Finding the biaxial strain in the (0001) plane that gives MoP (WC type) a chosen density

The aim here is to find the biaxial strain in the (0001) plane at which the density of MoP (WC type) reaches 7.31 g/cm³, to within 0.01 g/cm³. This was done with calculations using CHGNet 0.3.0 in the chgnet package. Only a fixed set of settings was available for the calculations, namely -2.25, -1.5, -0.75 and 0 %, so the answer has to be one of these.

At 0 %, the first calculation gives 7.22 g/cm³. It is known that stretching a crystal usually lowers its density. As the result up to this point was too low, this pointed towards −1.5 %, which gave 7.31 g/cm³. The result is within the tolerance of the target, so the search finished after two runs.